## Searching crystals of space group P-42m that contain nitrogen for a target density

The aim is to find, among 12 crystals of space group P-42m that contain nitrogen, one whose density is 4.495 g/cm³ to within 0.070 g/cm³. Each candidate is calculated in turn with PET-MAD-S 1.6, using UPET 0.3.1.

For every candidate, the mean atomic mass is known in advance. Here they are:

| candidate | mean atomic mass (u) |
|---|---|
| Al5Ga2InN8 | 31.3 |
| ScGa6InN8 | 43.1 |
| In4As2PN | 81.8 |
| ScAlGa2N4 | 33.4 |
| YGa6InN8 | 45.9 |
| AlGa2SbN4 | 43.0 |
| Al5Ga2AsN8 | 28.8 |
| YTi2AlN4 | 33.5 |
| YAl2GaN4 | 33.6 |
| Al2GaInN4 | 36.8 |
| In4AsPN2 | 74.1 |
| Y2TiAlN4 | 38.6 |

To pick the next candidate, it helps that in earlier results for crystals of space group P-42m that contain nitrogen, those with a higher mean atomic mass mostly had a higher density.

1. To start, we calculate In4AsPN2 and get 5.938 g/cm³.
2. The result is too high, so the next mean atomic mass should be lower. Y2TiAlN4 has 38.6 u. It gives 4.456 g/cm³.

With that, the crystal we were after is found, after two runs.